To find a minimum direct gap of 2.2 eV, within 0.2 eV, among 10 crystals that contain silicon, I ran HSE06 calculations in VASP 6.6.1 for one candidate after another. These values refer to structures relaxed beforehand with PBE. For guidance, the table gives the known mean atomic mass of every candidate.

| candidate | mean atomic mass (u) |
|---|---|
| SiGe2C3 (Cm) | 35 |
| SiGeSn3C3 (R3m) | 62 |
| SiGeO4 (P-42_1m) | 27 |
| Si3Ge3N8 (Pm) | 30 |
| GeSiC2 (P-4m2) | 31 |
| In2SiGeO7 (Cm) | 40 |
| Si3CO8 (C2) | 19 |
| Mg6SiGe2 (Immm) | 35 |
| ZrSi2GeN4O2 (P1) | 31 |
| TiSi2O6 (C2) | 22 |

For crystals that contain silicon, previous results indicate that the mean atomic mass and the minimum direct gap tend to move in opposite directions: where the mean atomic mass is higher, the minimum direct gap is mostly smaller. This informs the order of candidates.

1. For the first candidate, SiGeSn3C3, the minimum direct gap comes out as 0.2 eV.
2. Since the result is below the target, I chose a crystal with a lower mean atomic mass, namely SiGe2C3 (35 u), which gave 2.2 eV.

With this result, the crystal sought has been found, after two runs.